Looking for the pressure that puts the volume per atom of Cs2AgSbCl6 (Fm-3m) at 27.366 Å³ to within 0.300 Å³, using MACE-MPA-0 calculations in MACE. The available settings are limited to 0, 2, 4 and 6 GPa, and the answer must be sought among these.

Run 1 at 0 GPa gives 32.387 Å³. The value so far is too high. Since pressure lowers the volume per atom, the next run uses 2 GPa, which gives 30.110 Å³. The linear estimate says about 4.4 GPa. We ran the nearest available setting, 4 GPa, and got 28.484 Å³. Going by a linear estimate, about 5.4 GPa. The nearest setting is 6 GPa, giving 27.224 Å³. That matches 27.366 Å³ within the tolerance. Search finished.